Matching a wanted net spin moment per atom within crystals that contain tellurium

We search 8 crystals that contain tellurium for a net spin moment per atom of 1.939 μB, within 0.080 μB. Each candidate is calculated in turn with LDA in the unnamed code.

For each candidate, the mean nearest-neighbour distance is known from earlier work. The table collects these results.

```
candidate         mean nearest-neighbour distance (Å)
MnZnTe2 (R3m)                                  2.6147
ZnFeTe2 (R3m)                                  2.5252
Cr2Te3 (R-3)                                   2.6482
Sm2Te3 (Pnma)                                  3.0986
Re2TeSe2S (P3m1)                               2.4824
MnTe (rock salt)                               2.7378
VTe2 (CdI2 type)                               2.6403
CsTiTeSe (Pmm2)                                2.7160
```

Earlier results for crystals that contain tellurium show that those with a larger mean nearest-neighbour distance mostly have a larger net spin moment per atom. This guides the choice of candidate.

We start with MnZnTe2. The calculated net spin moment per atom is 1.201 μB.

Too low. The next candidate should have a larger mean nearest-neighbour distance. MnTe, at 2.7378 Å, gives 1.978 μB.

This meets the target of 1.939 μB, so the search ends here.